# Tuning the volume per atom of Zr4As4C (I4/mmm) by pressure

This section finds the pressure at which the volume per atom of Zr4As4C (I4/mmm) comes to 25.33 Å³, within 0.03 Å³, using calculations with PET-MAD-S 1.6+D3(BJ) in UPET. Calculations are available only at 0, 0.5, 1 and 2 GPa.

The first run, at 0 GPa, gives 25.89 Å³. The value found up to this point is too high. Pressure lowers the volume per atom, so the search moves to 1 GPa, where the result is 25.60 Å³.

The last two runs, joined by a straight line, point to about 1.93 GPa. The nearest setting on offer is 2 GPa. It gives 25.32 Å³. The result is within the tolerance, and with that the search is complete after three runs.